Finding the biaxial strain in the (001) plane that gives Rb2PtI6 (Fm-3m) a chosen mean nearest-neighbour distance

Using PET-MAD-S 1.6+D3(BJ) in UPET, I searched for the biaxial strain in the (001) plane at which Rb2PtI6 (Fm-3m) has a mean nearest-neighbour distance of 2.940 Å, with a tolerance of 0.002 Å. The calculations were limited to the settings -3, -1.5, 0 and +1.5 %. Any answer therefore refers to one of these values rather than to a point in between.

I started at 0 %, which gives 2.969 Å. It is known that stretching a crystal usually moves its atoms apart. As the result up to this point was too high, this pointed towards -1.5 %, which gave 2.954 Å. A linear estimate based on the last two runs gives about -2.9 %. The nearest available setting is -3 %, and there the result is 2.939 Å. This lies close enough to the target of 2.940 Å, and the search was therefore stopped after three runs.